The question here is which biaxial strain in the (0001) plane gives ZrTi4N5 (R-3m) a density of 5.70 g/cm³, within 0.01 g/cm³, and we settled it with MACE-MPA-0 calculations in MACE. Calculations are available only at -0.8, 0, +0.8 and +1.6 %, so the answer is limited to these settings.

We started at 0 %, which gives 5.81 g/cm³. It is known that stretching a crystal usually lowers its density. As the value so far is too high, the search turned to +1.6 %, where the result was 5.70 g/cm³. The target, 5.70 g/cm³, is thus reached within the tolerance after two runs, and the search ends.